I looked for the share of Bi replaced by Y that brings the volume per atom of Bi2SeO2 (I4/mmm) to 17.4 Å³, within 0.1 Å³, using r2SCAN+rVV10 in the unnamed code. Only 0, 25, 50, 75 and 100 % are available as settings for the runs, so intermediate values can't be checked directly.

Starting at 25 %, the result is 18.0 Å³. Too high. With only one point it isn't clear which way to move, so I tried 75 % next and got 17.6 Å³. Right direction, not enough distance. Going further to 100 % gives 17.4 Å³. Good enough, as it's inside the tolerance, and the search ends there.